At what biaxial strain in the (100) plane does the volume per atom of Ge2N2O (Imm2) reach 13.037 Å³, within 0.040 Å³? Calculations with LDA in CP2K answer this. The choice of setting is limited to -1, 0, +1 and +2 %.

The first calculation is done at 0 %. It gives 13.263 Å³.

The last result was too high. The choice of the next setting follows from the fact that stretching a crystal usually gives it more volume. That setting is -1 %. It yields 13.017 Å³.

This is within the tolerance of the target. The search ends.